**A crystal with the wanted formation energy among crystals that contain zinc**

Task: among 10 crystals that contain zinc, locate one whose formation energy lies within 0.0400 eV/atom of -0.1665 eV/atom. Each candidate gets its own PBE+D3 calculation in CP2K 2026.2.

Earlier calculations give the mean nearest-neighbour distance for each candidate, listed in the table below.

| candidate | structure | mean nearest-neighbour distance (Å) |
|---|---|---|
| MgZn2Se3 | Immm | 2.6679 |
| Zn4Bi2S | P4/mmm | 2.7563 |
| La6ZnGeC2 | P4/mmm | 2.7842 |
| Zn2Cd2SeS3 | Amm2 | 2.4178 |
| Zn2Au | antifluorite | 2.6051 |
| ZnCdBi4S8 | I-4 | 2.5596 |
| MgZnSe2 | Cmmm | 2.4878 |
| MgZn3Cd2O6 | Cm | 2.0292 |
| Zn4Se3S | Cm | 2.3915 |
| MgZnBr4 | Cmmm | 2.6189 |

Earlier results for crystals that contain zinc show that those with a larger mean nearest-neighbour distance mostly have a higher formation energy. This guides the choice of candidates.

First candidate: Zn4Se3S. Its formation energy comes out at -0.7799 eV/atom. Too low. We pick MgZn2Se3 with a larger mean nearest-neighbour distance of 2.6679 Å and obtain -0.6980 eV/atom. That is too low, so we move to a crystal with a larger mean nearest-neighbour distance: La6ZnGeC2, at 2.7842 Å. It gives -0.1677 eV/atom. This crystal is the one the search looks for, so it stops here.